Here 11 crystals of two elements are searched for a volume per atom of 16.670 Å³, within 0.800 Å³, with one candidate at a time calculated by PBE in VASP.

Already known for each candidate is the mean atomic mass, given in the following table.

| candidate | mean atomic mass (u) |
|---|---|
| NbO4 (P4/mcc) | 31.4 |
| Al3Pt2 (P-3m1) | 94.2 |
| HfSi2 (I4/mmm) | 78.2 |
| Sb7As (R3m) | 115.9 |
| TmN (rock salt) | 91.5 |
| Ta4C3 (R3m) | 108.5 |
| WMo7 (Im-3m) | 106.9 |
| PdSb2 (Pa-3) | 116.6 |
| HgCl2 (I-42d) | 90.5 |
| TiC (WC type) | 29.9 |
| AuBr (rock salt) | 138.4 |

Earlier results for crystals of two elements show that those with a higher mean atomic mass mostly have a larger volume per atom, which guides the choice among these candidates.

The first candidate is Sb7As, and its volume per atom comes out as 30.963 Å³. Next, because the value is too high, comes HfSi2, whose mean atomic mass of 78.2 u is lower. Its result is 16.148 Å³. The crystal thus meets the target within the tolerance, and the search ended.